## A target maximum gap near the Fermi level among germanium-doped crystals that contain oxygen

Which of 12 germanium-doped crystals that contain oxygen has a maximum gap near the Fermi level of 2.20 eV, within 0.20 eV? The maximum gap near the Fermi level is calculated with HSE06 in the unnamed plane-wave code, one candidate at a time.

Known values of the distance to the site's neighbours, from earlier calculations, are listed for each candidate below.

| candidate | crystal structure | defect | mean distance to neighbours (Å) |
|---|---|---|---|
| GaCuO2 | Pna2_1 | Ge-doped, cell of 32 atoms | 1.7760 |
| Ca3SnO | Pm-3m | Ge-doped, cell of 40 atoms | 3.3737 |
| MoBi6O12 | R-3 | Ge-doped, cell of 57 atoms | 2.4467 |
| TaBiO4 | P-1 | Ge-doped, cell of 24 atoms | 2.4329 |
| LaGaSe2O | Pca2_1 | Ge-doped, cell of 40 atoms | 2.5145 |
| Ba3SiO5 | I4/mcm | Ge-doped, cell of 72 atoms | 1.7518 |
| ZrO2 | P2_1/c | Ge-doped, cell of 24 atoms | 2.3540 |
| Al2O3 | Pbcn | Ge-doped, cell of 40 atoms | 2.0545 |
| Sr4SnO6 | R-3c | Ge-doped, cell of 44 atoms | 1.9577 |
| SnO2 | Pa-3 | Ge-doped, cell of 48 atoms | 1.9449 |
| SrSnO3 | Imma | Ge-doped, cell of 30 atoms | 1.9297 |
| Sr2SnO4 | Cmce | Ge-doped, cell of 28 atoms | 1.9215 |

In germanium-doped crystals that contain oxygen, as earlier results show, the maximum gap near the Fermi level mostly falls as the distance to the site's neighbours rises: a larger distance to the site's neighbours goes with a smaller maximum gap near the Fermi level. This guides the search.

The first candidate is Ge-doped SnO2. Its maximum gap near the Fermi level comes out as 2.65 eV. Too high. The search moves to a larger distance to the site's neighbours and takes Ge-doped Al2O3 (2.0545 Å). Its result is 3.71 eV. The rule of thumb fails for Ge-doped Al2O3, whose result moved away from the target. The distance to the site's neighbours is only part of the picture. The search goes on. Since the value is too high, Ge-doped LaGaSe2O is chosen next for its larger distance to the site's neighbours, 2.5145 Å. It gives 1.01 eV. A straight line through the last two results reaches the target at a distance to the site's neighbours near 2.3118 Å. Next is Ge-doped ZrO2, closest at 2.3540 Å, which gives 2.32 eV. That settles it: this is the crystal that was looked for.